The thickness of a film with (110) faces is sought at which the minimum direct gap of NaCl (rock salt) comes to 4.30 eV, to within 0.01 eV. Runs use PBE with Quantum ESPRESSO 7.5. The entries for this crystal cover 6, 10.1, 14.1 and 18.1 Å and no other settings.

Starting at 10.1 Å, the run gives 4.24 eV. Since the result falls short of the target and a single run cannot show the direction, 18.1 Å is tried next. The result is 4.32 eV. The target lies between the results at 10.1 Å and 18.1 Å, so 14.1 Å is next. It gives 4.30 eV. This value is close enough to 4.30 eV, so no further runs are needed. Total: three runs.

Below is a list of all runs, in the order in which they were made.

```
thickness (Å)  minimum direct gap (eV)
10.1                              4.24
18.1                              4.32
14.1                              4.30
```